Using VASP 6.6.1 with PBEsol, a series of runs for HfCoNiSi2 (I-4m2) was made to locate the biaxial strain in the (100) plane that gives a strain normal to the plane of 0.9 % to within 0.2 %. At -1.5, -0.75, +0.75 and +1.5 %, and at no other setting, runs could be performed.

The search begins at +0.75 %, where the result is −0.7 %. It is known that a crystal that is stretched in a plane usually gets thinner across it. With the current value too low, −1.5 % is chosen next and yields 1.5 %. The linear estimate based on the last two runs is about −0.89 %. Running at the nearest available setting, −0.75 %, yields 0.8 %. That is close enough to 0.9 %, and the search concludes after three runs.